Calculations with PBEsol in VASP are used to find the pressure at which IrO2 (rutile) has a density of 11.78 g/cm³, to within 0.02 g/cm³. No settings other than 0, 2, 4 and 8 GPa were considered in the runs.

A first run at 0 GPa gives 11.70 g/cm³.

It is known that pressure raises the density. As the current value is too low, 2 GPa is run next and gives 11.78 g/cm³.

This is within the tolerance, and the search is ended.